The question was what biaxial strain in the (001) plane brings the volume per atom of Si2GeO6 (C2) to 13.294 Å³, give or take 0.030 Å³. I searched for the answer with PBEsol in VASP. Runs are possible only at 0, +1, +2 and +3 %.

I began with 0 %, which gave 13.083 Å³. The last result was too low, and since stretching a crystal usually gives it more volume, +2 % was the sensible next setting. That run gave 13.514 Å³. Following a straight line through the last two results, I expected the target near +1.0 %. So I tried +1 %, the nearest setting, and got 13.294 Å³. Close enough to the target, so I stopped here.